Which of these 12 crystals that contain tantalum has an elastic constant C11 of 227 GPa, give or take 10 GPa? We work through them one by one with PET-OMat-S runs in UPET 0.3.1. Earlier calculations give the formation energy for all candidates, collected in this table.

| candidate | structure | formation energy (eV/atom) |
|---|---|---|
| Ta2AgSb3 | P-4m2 | 0.072 |
| TaP | I4_1md | −0.925 |
| TaSiGe2 | P-4m2 | 0.641 |
| ScTaMn4 | P-6m2 | −0.220 |
| TaMn6PtN2 | P4/mmm | −0.311 |
| ZrTa2N3 | P-6 | −1.346 |
| Ta2WN3 | P-6m2 | −0.862 |
| HfTaNbN3 | I4mm | −1.260 |
| Ta2CoCuSn2 | P3m1 | 0.055 |
| TaMnAlNi | F-43m | −0.330 |
| LuTaP2Cl2 | R-3m | −0.597 |
| TaTlPt | half-Heusler | −0.056 |

Earlier work on crystals that contain tantalum suggests a rule of thumb: where the formation energy is higher, the elastic constant C11 is mostly lower. We follow it here. Starting with TaTlPt: 204 GPa. Too low, so we chose ScTaMn4, with a lower formation energy of −0.220 eV/atom. It gives 234 GPa. This one fits 227 GPa within the tolerance, so the search ends here after two runs.